Target: a band gap of 0.680 eV, within 0.030 eV. Candidates: 12 crystals of space group Cm that contain sulfur. Method: HSE06@PBE in GPAW 26.7.0, one candidate per run. The structures come from an earlier relaxation with PBE+D3(BJ). We already know the mean atomic mass of all candidates. The table shows it.

```
candidate       mean atomic mass (u)
In4TeSe2S                       97.1
WMo3Se3S5                       72.4
In6TeSe2S3                      89.2
WMo2Se2S4                       73.5
Ga7InSe4S4                      65.4
Al4Ga2Tl6Se9S3                  95.0
Ga4Te2SeS                       80.6
MoTeS                           85.2
Ga6TeSe3S2                      70.6
YBi2SbS6                        82.1
WMo2Se3S3                       78.8
Bi2Sb2Te2SeS3                  109.2
```

For crystals of space group Cm that contain sulfur, mean atomic mass and band gap mostly move in opposite directions in earlier results. A higher mean atomic mass therefore suggests a smaller band gap.

The search begins with Ga7InSe4S4, which gives 1.836 eV.

Too high, so a crystal with a higher mean atomic mass is tried: In4TeSe2S, at 97.1 u, which gives 0.820 eV.

Since the value is too high, we try Bi2Sb2Te2SeS3. Its mean atomic mass of 109.2 u is higher. The result is 0.680 eV.

This is the crystal sought. In total, three runs were made.